## Matching a target surface energy within a set of films that contain indium

We searched 12 films that contain indium for a surface energy of 1.36 J/m² (within 0.04 J/m²). The surface energy of each candidate was computed in turn with PBE in the unnamed code.

The mean nearest-neighbour distance of each candidate is known from earlier calculations and is listed below.

```
candidate         crystal structure    film  mean nearest-neighbour distance (Å)
In2CS(11-20)                    R3m   9.6 Å                               2.2712
AlGaIn2P4(11-20)               P3m1   8.1 Å                               2.4182
InP(110)                zinc blende   6.3 Å                               2.5595
AlInSbAs(11-20)                P3m1  19.7 Å                               2.5751
AlGaIn2N4(11-20)               P3m1   5.1 Å                               1.9369
Y2ScInN4(100)                 I-4m2   4.8 Å                               2.2349
In5As2P3(010)                    Cm   4.3 Å                               2.5413
AlInBiAs(11-20)                 R3m  15.6 Å                               2.5958
InSb(100)                     I-4m2   9.0 Å                               3.0374
Hf2InC(10-10)              P6_3/mmc  14.4 Å                               2.4608
AlGaInBSb4(010)                  Cm  10.7 Å                               2.4988
GaInO3(001)                    C2/m  11.9 Å                               1.9152
```

Earlier work on films that contain indium shows that their mean nearest-neighbour distance and surface energy mostly move in opposite directions: a larger mean nearest-neighbour distance tends to mean a lower surface energy. This informs our choice.

1. We begin with InP(110), whose surface energy comes out at 0.63 J/m².
2. Being below the target, this calls for a candidate with a smaller mean nearest-neighbour distance. Y2ScInN4(100), at 2.2349 Å, gives 0.80 J/m².
3. This is too low, so we turn to a crystal with a smaller mean nearest-neighbour distance: AlGaIn2N4(11-20), whose mean nearest-neighbour distance is 1.9369 Å. It gives 1.38 J/m².

This is within the tolerance of the target value, so this crystal is the one we were looking for, found after three runs.